Here we search 9 crystals that contain zinc for one whose band gap comes to 0.9 eV within 0.1 eV. Calculations with LDA in CP2K are run for one candidate at a time. The table below lists the mean nearest-neighbour distance for each candidate, taken from earlier calculations.

```
candidate         mean nearest-neighbour distance (Å)
Zn2SiGeN4 (P2_1)                                 1.82
Mg3ZnO4 (R-3m)                                   2.10
ZnSnS2 (P4/mmm)                                  2.67
ZnSiO3 (R32)                                     1.82
MgZnSe2 (Imma)                                   2.64
ZnGa2O4 (spinel)                                 1.96
ZnSeCl (P2_1/m)                                  2.34
Zn2CdHgSeS3 (Pm)                                 2.38
MgZn2Se3 (P3m1)                                  2.44
```

For crystals that contain zinc, earlier results show that the mean nearest-neighbour distance and the band gap mostly move in opposite directions, so that a larger mean nearest-neighbour distance goes with a smaller band gap. We used this trend to pick the next candidate. Our first choice is Mg3ZnO4, with a calculated band gap of 3.2 eV. This is too high, so we next take a crystal with a larger mean nearest-neighbour distance: ZnSnS2, whose mean nearest-neighbour distance is 2.67 Å. It gives 0.0 eV. The last two results define a straight line, which meets the target at a mean nearest-neighbour distance of about 2.51 Å. Of the remaining candidates, MgZn2Se3 with 2.44 Å is nearest to this, and it gives 1.4 eV. We need to bring the value down, so the next crystal should have a larger mean nearest-neighbour distance. We pick MgZnSe2 (2.64 Å) and get 0.0 eV. After four runs, the search ends without a match. The results so far and the rule that guided the search indicate that the crystal we want should have a mean nearest-neighbour distance between 2.44 Å and 2.64 Å. None of the candidates left untried falls in that range, however. The closest result came from MgZn2Se3, at 1.4 eV.